Matching a wanted maximum atomic spin moment within crystals that contain chromium

Candidates: 10 crystals that contain chromium. Target maximum atomic spin moment: 1.116 μB, within 0.070 μB. Method: PBEsol in Quantum ESPRESSO 7.5, one candidate at a time. Known values of the mean nearest-neighbour distance, from earlier calculations, are as follows:

| candidate | mean nearest-neighbour distance (Å) |
|---|---|
| Li2CrF6 (P4_2/mnm) | 1.863 |
| ZrCrN2 (P4/mmm) | 2.177 |
| ZnCr2O4 (spinel) | 1.974 |
| TaNb2Cr3N6 (P31m) | 1.908 |
| Rb2CrF6 (Fm-3m) | 2.092 |
| Cr2CdSe4 (spinel) | 2.528 |
| TiNbCrN3 (P3m1) | 2.087 |
| CrAuS2 (R-3m) | 2.309 |
| NbCrN2 (P-6m2) | 2.091 |
| CrFeN2 (P-4m2) | 1.830 |

Among crystals that contain chromium, a larger mean nearest-neighbour distance mostly goes with a larger maximum atomic spin moment. Earlier results show this. The choice of candidate follows it.

1. The first candidate is CrAuS2. Its maximum atomic spin moment comes out at 2.558 μB.
2. Too high. TaNb2Cr3N6, with a smaller mean nearest-neighbour distance of 1.908 Å, comes next. It yields 1.148 μB.

This crystal meets the target of 1.116 μB. The search stops.